This section determines the thickness of a film with (110) faces at which MgSiN2 (I-42d) has a band gap of 3.99 eV, within 0.02 eV, using HSE06@PBE in GPAW. Structural relaxation preceded the calculations and was done with PBEsol. Calculations can only be run at 4.9, 8.1, 11.4 and 14.7 Å.

The search begins at 4.9 Å, which gives 3.28 eV.
Because the opening run already used the outermost setting and came out too low, the search could move in one direction only. The next run used 8.1 Å, with the result 3.84 eV.
At 11.4 Å, beyond the last setting in the same direction, the result is 4.00 eV.
Since the result falls within the tolerance of the target, the search ends.